**Finding the strain along [111] under uniaxial stress that gives CuBr (zinc blende) the wanted volume per atom**

Using UPET with PET-OMAD-S, I searched for the strain along [111] under uniaxial stress at which the volume per atom of CuBr (zinc blende) comes to 21.858 Å³, within 0.008 Å³. Calculations were possible at -1, 0, +1 and +2 %, and at no other settings.

First run at 0 %: 21.801 Å³. Stretching a crystal usually gives it more volume. Given that the value is too low, +1 % is the sensible next setting, and it gives 21.857 Å³. This one is inside the tolerance, and the search ends with two runs.